The task here is to pick out, from 12 crystals of three elements, one with a volume per atom of 19.3 Å³ to within 0.9 Å³. The volume per atom is calculated one crystal after another, using SevenNet-0+D3(BJ) in SevenNet. Known mean atomic mass for all candidates:

| candidate | mean atomic mass (u) |
|---|---|
| Bi3SbTe6 (R3m) | 151.43 |
| Ca3SiO (Pm-3m) | 32.86 |
| Sb2Te2Se (R-3m) | 115.54 |
| Al5Ga3N8 (Pm) | 28.51 |
| Ce3ZrO8 (P4/mmm) | 53.30 |
| Hf3TiS8 (P2/m) | 69.98 |
| ZnIn2Se4 (I-42m) | 87.27 |
| MgGa2O4 (Imma) | 32.54 |
| GaCuS2 (I-42d) | 49.35 |
| BaTeO3 (P2_1/m) | 62.59 |
| Ti2N2O (I4/mmm) | 27.95 |
| Sc2I3Br3 (R3) | 88.79 |

The choice leans on earlier results for crystals of three elements, where a higher mean atomic mass has mostly meant a larger volume per atom.

Candidate 1 is Ce3ZrO8, with a volume per atom of 12.8 Å³. Too low. Going to a higher mean atomic mass, I picked Sc2I3Br3 (88.79 u), which gives 34.4 Å³. A straight line through the last two results puts the target at a mean atomic mass of about 63.98 u. Among the remaining candidates, BaTeO3 comes nearest, at 62.59 u. It gives 18.8 Å³. BaTeO3 meets the target of 19.3 Å³ with 18.8 Å³, after three runs.